Among 13 crystals that contain germanium, a crystal with a minimum direct gap of 4.0 eV (tolerance 0.1 eV) is sought. Candidates are calculated one after the other with RPBE using VASP 6.6.1. The geometries used here had been relaxed with PBEsol. Known values of the mean atomic mass are given for all candidates in the following table.

```json
[
  {"candidate": "SiGe2SnO8", "structure": "P-1", "mean atomic mass (u)": 35},
  {"candidate": "PtGeO3", "structure": "Cc", "mean atomic mass (u)": 63},
  {"candidate": "MgGeO3", "structure": "C2/c", "mean atomic mass (u)": 29},
  {"candidate": "Si3Ge5", "structure": "P3m1", "mean atomic mass (u)": 56},
  {"candidate": "TiSiGeSnO8", "structure": "Imm2", "mean atomic mass (u)": 33},
  {"candidate": "Mg2SiGeO6", "structure": "Cc", "mean atomic mass (u)": 25},
  {"candidate": "Si5Ge", "structure": "I-4m2", "mean atomic mass (u)": 36},
  {"candidate": "ZrTiGe2O6", "structure": "Pmm2", "mean atomic mass (u)": 38},
  {"candidate": "GeS2", "structure": "I-42d", "mean atomic mass (u)": 46},
  {"candidate": "MgGeO3", "structure": "Cmcm", "mean atomic mass (u)": 29},
  {"candidate": "SiGe", "structure": "Cm", "mean atomic mass (u)": 50},
  {"candidate": "MgTiAu2Ge2", "structure": "R3m", "mean atomic mass (u)": 102},
  {"candidate": "SiGe", "structure": "Imm2", "mean atomic mass (u)": 50}
]
```

Among crystals that contain germanium, those with a higher mean atomic mass have mostly been found to have a smaller minimum direct gap. The choice is guided accordingly.

1. Starting with ZrTiGe2O6, the result is 2.1 eV.
2. Since the result is too low, a lower mean atomic mass is required. The candidate Mg2SiGeO6 (25 u) gives 3.9 eV.

This crystal is accordingly taken as the one that was looked for, and no further crystals are examined.